This section finds the pressure that gives NaCl (rock salt) a linear thermal expansion coefficient at 300 K of 31.1 ×10⁻⁶/K, within 2.0 ×10⁻⁶/K. All runs used PET-OMAD-S as implemented in UPET. Only 0, 2, 4 and 6 GPa are available as settings for the runs.

The first run, at 6 GPa, gives 18.6 ×10⁻⁶/K. The first run, at one end of the range of settings, gave a value below the target. All remaining settings lay on one side of it. We therefore ran 4 GPa next, which gave 23.1 ×10⁻⁶/K. From a straight line through the last two results, the target lies at about 0.4 GPa. At 0 GPa, the closest setting, the value is 37.0 ×10⁻⁶/K. A straight line through the last two runs points to about 1.7 GPa. The run at 2 GPa, the nearest setting, gives 26.5 ×10⁻⁶/K. 0 GPa and 2 GPa are adjacent settings, and the target of 31.1 ×10⁻⁶/K falls between their results. Neither result lies within the tolerance. The search therefore ends without a match. The nearest result is 26.5 ×10⁻⁶/K, from 2 GPa. By linear interpolation, the target would be reached near 1.1 GPa.